At which biaxial strain in the (0001) plane does the density of SrCaO2 (R-3m) reach 4.207 g/cm³, within 0.010 g/cm³? Calculations with r2SCAN in VASP 6.6.1 are used to find out. For this, the options are -2, -1, 0, +1 and +2 %, with nothing outside that list.

The search opens with a run at -1 %. The result is 4.324 g/cm³.

+1 % comes next, because the value is too high and stretching a crystal usually lowers its density. This run gives 4.207 g/cm³. This result is within tolerance, and the search is done.